Searching crystals of space group Imm2 for a target maximum zone-centre phonon frequency without LO shift

The task is to find, among 13 crystals of space group Imm2, a crystal with a maximum zone-centre phonon frequency without LO shift of 682 cm⁻¹, to within 20 cm⁻¹. Each candidate is calculated separately with MACE-MPA-0 in MACE. Previous calculations provide the bulk modulus of each candidate. The table lists them.

```json
[
  {"candidate": "Zn2Hg2PbS5", "bulk modulus (GPa)": 44.4},
  {"candidate": "In5As4P", "bulk modulus (GPa)": 56.1},
  {"candidate": "TiAl2Ni2W", "bulk modulus (GPa)": 203.5},
  {"candidate": "HfTiPb2O6", "bulk modulus (GPa)": 116.1},
  {"candidate": "Si5Sn", "bulk modulus (GPa)": 80.2},
  {"candidate": "AlGa2Sb2As", "bulk modulus (GPa)": 52.9},
  {"candidate": "Al3Ga2AsN4", "bulk modulus (GPa)": 139.3},
  {"candidate": "Ga3In2Sb5", "bulk modulus (GPa)": 45.4},
  {"candidate": "SiGe2SnO8", "bulk modulus (GPa)": 211.3},
  {"candidate": "Zn4CdO5", "bulk modulus (GPa)": 117.6},
  {"candidate": "Mg2GeH2O5", "bulk modulus (GPa)": 59.5},
  {"candidate": "Al2CoRh", "bulk modulus (GPa)": 196.1},
  {"candidate": "Hf3Sn3N8", "bulk modulus (GPa)": 163.5}
]
```

Within crystals of space group Imm2, earlier results show that the maximum zone-centre phonon frequency without LO shift is mostly higher when the bulk modulus is higher. Candidates are chosen with this in mind. We start with In5As4P and obtain a maximum zone-centre phonon frequency without LO shift of 303 cm⁻¹. The result falls short of the target. We pick a crystal with a higher bulk modulus, Si5Sn at 80.2 GPa, and obtain 424 cm⁻¹. Drawing a straight line through the last two results gives a bulk modulus of about 131.6 GPa for the target. Next, then, is Al3Ga2AsN4 (139.3 GPa), with 682 cm⁻¹. The calculation for Al3Ga2AsN4 gives 682 cm⁻¹, which meets the target. In total the search needed three runs.